Using MACE-MPA-0 in MACE 0.3.16, we look for the pressure that brings the lattice parameter c of In2CdSiO6 (P4/mmm) to 7.74 Å, with a tolerance of 0.02 Å. The available settings are limited to 0, 4, 8 and 16 GPa.

At 16 GPa, the first calculation yields 7.55 Å. Our current value is too low, and pressure usually shortens the lattice parameters. The search therefore moves to 8 GPa, which gives 7.66 Å. Drawing a straight line through the last two results, we expect the target near 2.2 GPa. We take the closest available setting, 4 GPa, and get 7.75 Å. The result is close enough to the target, so we are done after three runs.